This search aimed to find the strain along [100] under uniaxial stress that brings the volume per atom of Si11Ge3 (Imm2) to 20.397 Å³, within 0.020 Å³. All runs used Tersoff in LAMMPS. Only the settings -1.5, 0, +1.5 and +3 % were available for the runs.

The search began at 0 %. The result was 20.553 Å³. Because stretching a crystal usually gives it more volume and the last result was too high, the next setting followed directly: -1.5 %. Its run gave 20.400 Å³. This was within the tolerance, so the search ended after two runs.